Adjusting biaxial strain in the (10-10) plane to reach a chosen minimum direct gap in Lu3CuTe2S3 (P-62m)

This workflow looks for the biaxial strain in the (10-10) plane that brings the minimum direct gap of Lu3CuTe2S3 (P-62m) to 1.48 eV, allowing a deviation of 0.01 eV, and answers the question with PBE calculations in VASP. The available settings are -3, -1.5, 0, +1.5 and +3 %, and runs at any other setting are not possible.

The first run, at 0 %, gives 1.55 eV.

The value lies above the target. Since one run alone does not reveal the direction, a second run is made at −1.5 %, which gives 1.48 eV.

The value is close enough to the target, and the workflow ends the search at this point.